Screening crystals of space group I4_1/amd for a given volume per atom

Calculations with SevenNet-l3i5 in SevenNet 0.13.0 search 11 crystals of space group I4_1/amd for a volume per atom of 12.10 Å³, within 0.20 Å³. One candidate is calculated at a time.

Each candidate's mean atomic mass is known beforehand, as listed below.

```
candidate  mean atomic mass (u)
BaCu2O2                   59.28
NaScO2                    24.99
MgZnO2                    30.42
ScAsO4                    30.65
CeNO4                     36.35
ZnHgO2                    74.49
LaNO4                     36.15
YPO4                      30.65
ScPO4                     23.32
SiGeO4                    27.45
LaPO4                     38.98
```

Earlier results for crystals of space group I4_1/amd suggest a rule. A higher mean atomic mass mostly comes with a larger volume per atom. Candidates were chosen with this in mind. BaCu2O2 is calculated first. Its volume per atom comes out as 17.02 Å³. This is too high. A crystal with a lower mean atomic mass is next. This is ScPO4, with a mean atomic mass of 23.32 u. It gives 10.80 Å³. This is too low. A crystal with a higher mean atomic mass is next. This is ScAsO4, with a mean atomic mass of 30.65 u. It gives 12.01 Å³. This crystal is therefore the one sought.